Goal: find the pressure at which the lattice parameter a of AlN (wurtzite) reaches 3.128 Å, within 0.003 Å. Calculations with CHGNet 0.3.0 in the chgnet package are used to answer this. Of all possible settings, only 0, 3, 6, 9 and 12 GPa can be used in a run.

The search starts at 9 GPa, which gives 3.091 Å. Result too low at this point. It is known that pressure usually shortens the lattice parameters. Following that, 3 GPa was tried and gave 3.115 Å. Drawing a straight line through the two latest results puts the target at about -0.2 GPa, so 0 GPa is used as the nearest available setting. Result: 3.130 Å. Close enough to 3.128 Å. Done after three runs.